The strain normal to the plane of Cu3HgC (Pm-3m) as a function of biaxial strain in the (001) plane, and where it hits the target

The aim is to find the biaxial strain in the (001) plane at which Cu3HgC (Pm-3m) has a strain normal to the plane of -0.98 %, to within 0.20 %. The runs use PBE in SIESTA. Only the settings -2.4, -1.2, +1.2 and +2.4 % are available, so the search is limited to these values.

The search opens with a run at -1.2 %, which gives 0.96 %.

The value so far is too high. Since a crystal that is stretched in a plane usually gets thinner across it, we move to +2.4 %, which gives -1.82 %.

Following a straight line through the two latest results, the target should lie near +1.3 %. The run at +1.2 %, the nearest setting, gives -0.99 %.

This meets the target of -0.98 % within the tolerance. The search is complete.